I wanted the strain along [110] under uniaxial stress at which Li3In (Fm-3m) has a volume per atom of 18.254 Å³, to within 0.020 Å³. To find it, I ran PBE in GPAW 26.7.0. I have -3, -1.5, 0, +1.5 and +3 % to choose from when setting up runs, and nothing in between.

The first run, at 0 %, gives 18.360 Å³.

The result so far is too high. Since stretching a crystal usually gives it more volume, I moved to -1.5 %, which gives 18.258 Å³. That is within the tolerance, so the search ends here.